**Finding the pressure that gives AlCdSbS4 (I-4) a chosen volume per atom**

For AlCdSbS4 (I-4), we want the pressure that gives a volume per atom of 24.7 Å³ within 0.2 Å³. Calculations with PBE in SIESTA settle this. Only the settings 0, 1.5, 3, 4.5 and 6 GPa are available for runs.

Our first run is at 6 GPa. It yields 22.2 Å³.

So far the result is too low, and pressure lowers the volume per atom. That points to 4.5 GPa as the next setting. It gives 22.9 Å³.

A straight line through the last two runs reaches the target at about 0.6 GPa. The nearest available setting is 0 GPa, which gives 25.9 Å³.

A linear estimate from the last two runs puts the target near 1.8 GPa. We run at 1.5 GPa, the closest setting available, and get 24.7 Å³.

That is within the tolerance, which ends the search after four runs.